The search seeks, among 12 films that contain phosphorus, one with an ionisation energy of 5.472 eV to within 0.040 eV, calculating each candidate in turn with PW91 in SIESTA. All structures are those obtained by prior relaxation with PBEsol.

Earlier calculations give the following band gaps for the candidates.

| candidate | crystal structure | film | band gap (eV) |
|---|---|---|---|
| AlIn2P3(100) | I-4m2 | 6.1 Å | 0.50 |
| In2SbP(11-20) | P3m1 | 8.7 Å | 1.21 |
| K4ZnAsP(11-20) | R3m | 11.3 Å | 0.69 |
| B2PN(11-20) | R3m | 8.7 Å | 0.24 |
| Al2PN(11-20) | P3m1 | 6.9 Å | 1.59 |
| Si4PN3O2(110) | – | 9 Å, P at the surface | 1.86 |
| AlGa2AsP2(11-20) | P3m1 | 5.9 Å | 0.36 |
| AlInP2(11-20) | R3m | 8.0 Å | 1.46 |
| AlGa2P2N(100) | Imm2 | 7.2 Å | 0.48 |
| Ga2In2As3P(010) | Cm | 8.2 Å | 1.22 |
| Li3PS4(100) | I-42m | 13.9 Å | 2.18 |
| Pb2P2S7(001) | C2 | 14.6 Å | 1.78 |

Earlier results for films that contain phosphorus show that those with a larger band gap mostly have a higher ionisation energy, which guides the choice of candidates.

Calculation begins with AlIn2P3(100), whose ionisation energy is 5.184 eV.

Too low, so the search turns to a larger band gap, choosing K4ZnAsP(11-20) (0.69 eV), which gives 2.308 eV.

The result for K4ZnAsP(11-20) moved away from the target, against the rule of thumb, so band gap is not the only factor. Since the value is too low, Li3PS4(100) follows, with its larger band gap of 2.18 eV. The result is 5.480 eV.

This meets the target of 5.472 eV within the tolerance, so the crystal is the one looked for.